# Adjusting pressure to reach a target mean nearest-neighbour distance in CaCo2SnO6 (R32)

Calculations at the PET-OMat-S level in UPET 0.3.1 are used here to find at which pressure the mean nearest-neighbour distance of CaCo2SnO6 (R32) equals 1.945 Å, within 0.002 Å. For now, the runs are limited to the settings 0, 3, 6 and 9 GPa.

The first run, at 3 GPa, gives 1.957 Å.

At present the value is too high. Physics tells us that pressure usually brings the atoms closer together, so 9 GPa comes next. Its result is 1.937 Å.

Using a straight line through the two latest results gives about 6.6 GPa, and the run at 6 GPa, the nearest setting, gives 1.946 Å.

Here the result falls within the tolerance around the target 1.945 Å, and the search ends.

For reference, all runs carried out so far are collected here in the order they were made.

| pressure (GPa) | mean nearest-neighbour distance (Å) |
|---|---|
| 3 | 1.957 |
| 9 | 1.937 |
| 6 | 1.946 |